# Target ionisation energy in films with (010) faces that contain arsenic

The question is which of 13 films with (010) faces that contain arsenic has an ionisation energy of 4.441 eV, within 0.040 eV. The ionisation energy is calculated with PBE in VASP, one candidate after the other. Earlier calculations provide the mean nearest-neighbour distance for all candidates, as listed here.

```
candidate        crystal structure    film  mean nearest-neighbour distance (Å)
AlIn2As3(010)                   Cc  19.2 Å                               2.5387
Al2GaAs2P(010)                Imm2   6.0 Å                               2.4175
Ga3As2P(010)                  Imm2   6.0 Å                               2.4237
Al4As3P(010)                    Cm   6.0 Å                               2.4146
Al5GaAs4P2(010)                 Cm   6.0 Å                               2.4020
Al3GaAs3P(010)                  Cm   8.0 Å                               2.4105
Ga4SbAs2P(010)                  Cm   6.2 Å                               2.4538
Al2InBi2As(010)                 Cm   8.9 Å                               2.6142
Ga3SbAs2(010)                 Imm2   6.3 Å                               2.5247
Ga2SbAs(010)                Pmc2_1   7.3 Å                               2.5495
Al3SbAs2(010)                 Imm2  18.8 Å                               2.5104
Al6SbAs4P(010)                  Cm   6.1 Å                               2.4530
ZnAs(010)                     Pbca   7.3 Å                               2.4638
```

Earlier results for films with (010) faces that contain arsenic show that those with a larger mean nearest-neighbour distance mostly have a lower ionisation energy. This guides the choice.

Candidate 1 is Ga4SbAs2P(010), with a result of 4.980 eV. This is too high. So a crystal with a larger mean nearest-neighbour distance is next: Ga2SbAs(010), with 2.5495 Å. It gives 4.463 eV. This is the one that was looked for. The search stops after two runs.